The question addressed here is which of 15 crystals that contain indium reaches an effective hole mass of 0.42 mₑ, allowing a deviation of 0.09 mₑ. Candidates were calculated singly with GLLB-SC in GPAW. All calculations start from structures relaxed with PBE.

The following table lists the band gap of each candidate, taken from earlier calculations.

```json
[
  {"candidate": "Sc3InN4 (C2/m)", "band gap (eV)": 2.58},
  {"candidate": "InPS4 (I-4)", "band gap (eV)": 4.04},
  {"candidate": "AlGa3In2N6 (Cm)", "band gap (eV)": 1.98},
  {"candidate": "ScInCu2O4 (P-3m1)", "band gap (eV)": 2.09},
  {"candidate": "Al4InBN6 (P3m1)", "band gap (eV)": 2.42},
  {"candidate": "AlIn2P3 (P3m1)", "band gap (eV)": 2.10},
  {"candidate": "Al3InSb4 (Amm2)", "band gap (eV)": 1.32},
  {"candidate": "AlGa6InP8 (Pm)", "band gap (eV)": 2.25},
  {"candidate": "AlIn3N4 (Pm)", "band gap (eV)": 1.03},
  {"candidate": "Al3InN4 (Pm)", "band gap (eV)": 3.46},
  {"candidate": "ScInCu2O4 (P-31m)", "band gap (eV)": 2.68},
  {"candidate": "Ca3In2N4 (C2/c)", "band gap (eV)": 2.08},
  {"candidate": "Al3InAs4 (P-43m)", "band gap (eV)": 2.14},
  {"candidate": "YScIn2N4 (Fmmm)", "band gap (eV)": 2.25},
  {"candidate": "InTlTe2 (I4/mcm)", "band gap (eV)": 1.22}
]
```

For crystals that contain indium, earlier results indicate that the effective hole mass is mostly larger where the band gap is larger. The choice of candidates follows this tendency.

Starting with Al4InBN6, the result is 0.85 mₑ. As the result exceeds the target, the search moves to a smaller band gap. The next candidate, AlGa3In2N6 (1.98 eV), yields 0.46 mₑ. The result falls within the tolerance, so this crystal is the one that was looked for, and the search ends after two runs.